Among 14 nitrogen-doped crystals, a crystal is sought whose maximum gap near the Fermi level equals 0.61 eV, within 0.10 eV. Each candidate is calculated in turn with PBE+D3(BJ) in VASP. For each candidate, the distance to the site's neighbours is known from earlier calculations and is given here.

```
candidate  crystal structure                                                               defect  mean distance to neighbours (Å)
HfSe2              CdI2 type  N-doped, −1.5% biaxial strain in the (0001) plane, cell of 27 atoms                            2.039
SnC              zinc blende                                            N-doped, cell of 32 atoms                            2.212
Ga4Se3S                 P3m1                                            N-doped, cell of 32 atoms                            1.962
AlClO                   Pmmn                                            N-doped, cell of 24 atoms                            1.962
HfS2               CdI2 type  N-doped, +1.6% biaxial strain in the (0001) plane, cell of 27 atoms                            2.050
GaInTeSe                 R3m    N-doped, +1% biaxial strain in the (0001) plane, cell of 28 atoms                            1.962
GeSiC2                 P-6m2                                            N-doped, cell of 36 atoms                            1.816
HfSnS4                 P-3m1                                            N-doped, cell of 24 atoms                            2.061
PtSn2S6                P-3m1                                            N-doped, cell of 36 atoms                            2.138
CrO3                    Ama2                                            N-doped, cell of 32 atoms                            1.618
CaH2O2                 P-3m1                                            N-doped, cell of 30 atoms                            1.030
ZrHfSe2S2               P3m1                                            N-doped, cell of 24 atoms                            2.067
SnSeS                   P3m1                                            N-doped, cell of 24 atoms                            2.218
HfSeS                   P3m1                                            N-doped, cell of 27 atoms                            2.044
```

Earlier results for nitrogen-doped crystals show that those with a larger distance to the site's neighbours mostly have a smaller maximum gap near the Fermi level, and this guides the choice.

1. The first candidate is N-doped AlClO, with a calculated maximum gap near the Fermi level of 4.67 eV.
2. The value is above the target. Moving to a larger distance to the site's neighbours, the search turns to N-doped SnC (2.212 Å), which gives 0.43 eV.
3. A smaller distance to the site's neighbours is needed after this low result, and N-doped PtSn2S6, at 2.138 Å, is calculated next, giving 0.39 eV.
4. Contrary to the rule of thumb, N-doped PtSn2S6 gives a value further from the target, which shows that the distance to the site's neighbours is not the only factor. Further candidates are calculated. Because the last result is too low, N-doped ZrHfSe2S2 is chosen next for its smaller distance to the site's neighbours, 2.067 Å. It yields 0.27 eV.
5. For N-doped ZrHfSe2S2, the result departs from the target instead of approaching it, so the distance to the site's neighbours alone does not decide the outcome. The search goes on. A smaller distance to the site's neighbours is needed after this low result, and N-doped HfSeS, at 2.044 Å, is calculated next, giving 0.56 eV.

This crystal is therefore the one sought, and the search ends.